## A search of crystals that contain boron for a given minimum direct gap

The minimum direct gap is to be calculated with r2SCAN in GPAW, one crystal at a time, until one of 11 crystals that contain boron is found with a value of 2.6 eV, within 0.1 eV. Earlier calculations give the mean nearest-neighbour distance for every candidate, as the following table shows.

```
candidate	mean nearest-neighbour distance (Å)
ScAl2B5P8 (Cm)	2.08
BP (wurtzite)	1.96
AlB3N4 (P-43m)	1.64
In2B3N5 (Imm2)	1.69
Al2BN3 (P6_3mc)	1.72
B3Sb2As (P3m1)	2.16
AlB2AsP2 (P3m1)	2.07
B2S3 (P3_121)	1.80
Al5BP6 (P3m1)	2.27
Al3Ga2BAs6 (P3m1)	2.36
Sc2InBN4 (P3m1)	1.90
```

Among crystals that contain boron, a larger mean nearest-neighbour distance has mostly gone together with a smaller minimum direct gap in earlier results. The search uses this as a guide. We start with Al5BP6. Its minimum direct gap comes out as 1.1 eV. Because the last result falls short of the target, AlB2AsP2 is taken next for its smaller mean nearest-neighbour distance of 2.07 Å. Its result is 1.8 eV. From the last two points, a straight line suggests a mean nearest-neighbour distance of about 1.84 Å. Among those left, B2S3 is closest at 1.80 Å. Its result is 2.5 eV. With this the search is complete. This crystal meets the target of 2.6 eV within the tolerance.